**Search over biaxial strain in its plane for a target electron affinity of B2PN (single layer)**

The biaxial strain in its plane giving an electron affinity of 2.760 eV ± 0.020 eV for B2PN (single layer) is sought. Runs are made with HSE03 in VASP 6.6.1. The calculations used structures previously relaxed with PBEsol. No settings other than -3, -1.5, 0, +1.5 and +3 % can be run.

At 0 %, 2.852 eV is obtained.

This is too high. The direction is not known from one run, so a second run is made at −1.5 %. It gives 2.770 eV. This meets the target of 2.760 eV within the tolerance. No further runs were made.